## Searching crystals of space group Pm that contain nitrogen for a chosen density

There are 13 crystals of space group Pm that contain nitrogen to choose from. We want one whose density is 7.489 g/cm³, to within 0.200 g/cm³. The density is calculated for each candidate in turn, with Quantum ESPRESSO 7.5 at the PBEsol level. Known values of mean atomic mass for the candidates:

\begin{tabular}{lr}
\hline
candidate & mean atomic mass (u) \\
\hline
GaIn2B5N8 & 29 \\
Hf4Nb2C3N3 & 81 \\
Zn6WTeN8 & 51 \\
ZnAl2SiN4 & 25 \\
ZrHfCN & 74 \\
GaIn3SbN3 & 72 \\
Al2GaSbN4 & 38 \\
Ti4Nb2C3N3 & 38 \\
ZrHfTi4N6 & 45 \\
La8Se3S3N4 & 83 \\
Ga4PN3 & 44 \\
Ge2SnN4 & 46 \\
Zr4Nb2C3N3 & 52 \\
\hline
\end{tabular}

Among crystals of space group Pm that contain nitrogen, a higher mean atomic mass mostly goes with a higher density. This comes from earlier results. It helps us pick the next candidate.

1. For Hf4Nb2C3N3, the first candidate, we get 11.817 g/cm³.
2. Too high. We move to a lower mean atomic mass and try Ga4PN3 (44 u). The result is 5.491 g/cm³.
3. Drawing a straight line through the last two results gives a mean atomic mass of about 56 u. We pick Zr4Nb2C3N3, whose mean atomic mass of 52 u is closest. It gives 7.438 g/cm³.

This crystal matches the target within the tolerance. The search is done.